For C (diamond), I want the pressure that puts the change in volume per atom at -3.0 %, within 0.1 %. The runs use LDA in ABINIT. Only the settings 5, 10, 15 and 20 GPa can be calculated here.

At 20 GPa, the first result is -3.9 %.

The first run uses the setting at one end of the range and gives a value that is too low. Only settings on one side remain, so 10 GPa comes next. It gives -2.0 %.

A straight line through the last two runs reaches the target at about 15.3 GPa. The nearest available setting is 15 GPa, which gives -3.0 %.

It meets the target of -3.0 % within the tolerance, so I made no further runs.